### A search for a wanted elastic constant C12 among crystals that contain silver

There are 11 crystals that contain silver to choose from. The aim is an elastic constant C12 of 52.43 GPa, within 2.00 GPa. Candidates are calculated one after the other with PET-OMAD-S in UPET.

The formation energy of every candidate is known from earlier calculations. It is shown below.

| candidate | formation energy (eV/atom) |
|---|---|
| MgScAg2 (Heusler) | -0.295 |
| Cu2AgPt (P4/mmm) | -0.048 |
| Ag3As (P6_3/mmc) | 0.136 |
| MgInAg2 (Heusler) | -0.178 |
| Hf2CdAg (P4mm) | -0.128 |
| Li4AgCl5 (R-3m) | -1.574 |
| Li2AgGe (F-43m) | -0.343 |
| Ag4Au (R-3m) | -0.017 |
| MgAgHgSn (F-43m) | -0.070 |
| Ti2CuAg (P4/mmm) | -0.017 |
| AgPtRu3 (R3m) | 0.234 |

Earlier results for crystals that contain silver help here. In them, formation energy and elastic constant C12 mostly increase together. The choice of candidate follows from this. We start with MgInAg2. The calculation gives 74.56 GPa. This result is too high. A crystal with a lower formation energy is tried next. That is MgScAg2, with a formation energy of -0.295 eV/atom. It gives 65.97 GPa. A straight line through the last two results puts the target at a formation energy of about -0.479 eV/atom. Among the remaining candidates, Li2AgGe comes nearest, at -0.343 eV/atom. It gives 51.90 GPa. The value meets the target of 52.43 GPa. The search ends with this crystal.